Our task is to find the share of Te replaced by As at which CdHg3Te4 (P-43m) has a lattice parameter a of 6.58 Å, within 0.01 Å. We shall do this by running MACE-MPA-0 calculations in MACE. Each calculation has to use one of the settings listed here: 0, 6.25, 12.5 and 25 %.

We begin at 0 %, which gives 6.66 Å. Our first run sat at one end of the range of settings, and the value it gave was too high. The only way forward is towards the other end, so we try 6.25 % next and obtain 6.62 Å. The last two runs define a straight line, which crosses the target near 12.5 %. The closest setting on offer is 12.5 %. It gives 6.58 Å. That is close enough to the target of 6.58 Å, and we can stop.